This search covers 10 crystals with the rock-salt structure. The target is a density of 14.0 g/cm³, with a tolerance of 0.4 g/cm³, and I calculate the candidates singly with PBE in VASP.

The following table lists the known mean atomic mass for each candidate.

| candidate | mean atomic mass (u) |
|---|---|
| WPb | 195.5 |
| AlCu | 45.3 |
| AgS | 70.0 |
| TaC | 96.5 |
| NaY | 55.9 |
| SmF | 84.7 |
| CdBr | 96.2 |
| InH | 57.9 |
| ZrF | 55.1 |
| WSn | 151.3 |

Earlier results for crystals with the rock-salt structure indicate that the density tends to be higher when the mean atomic mass is higher, so I chose candidates with this in mind. Starting with InH, I get 6.0 g/cm³ for the density. The value is too low. So the next pick is WSn, whose mean atomic mass is higher, at 151.3 u. It gives 11.8 g/cm³. A straight line through the last two results puts the target at a mean atomic mass of about 186.7 u. Of the remaining candidates, WPb comes nearest (195.5 u), and it gives 14.2 g/cm³. I therefore ended the search here, since this is the crystal I set out to find.